## Searching crystals of space group R3m for a given mean nearest-neighbour distance

Which of these 11 crystals of space group R3m has a mean nearest-neighbour distance of 2.621 Å, within 0.030 Å? Each candidate is calculated in turn, with r2SCAN+SOC in the unnamed code.

Candidates and their known mean atomic mass:

```
candidate,mean atomic mass (u)
In4SbAsP2,89.74
MoSiC2,37.01
VMoC2,42.73
Ga4BSb2As3,75.80
BaNiIr2,145.12
Al4SbAsP2,45.82
ZnAlSbSe,73.27
Y2O3,45.16
Ga4SbAsP2,67.19
In2AsN,79.64
In2SbN,91.35
```

For crystals of space group R3m, a higher mean atomic mass mostly goes with a larger mean nearest-neighbour distance. We use this to pick the next candidate.

Ga4BSb2As3 is calculated first. It gives 2.413 Å.

The result is below the target. So the next pick is In2SbN, with a higher mean atomic mass of 91.35 u. It gives 2.349 Å.

With In2SbN the result got worse, not better. So the mean atomic mass is not the whole story. The search continues. Since the result is too low, the next candidate has a higher mean atomic mass. This is BaNiIr2, with 145.12 u. Its result: 2.619 Å.

That is close enough to 2.621 Å. This crystal is the answer.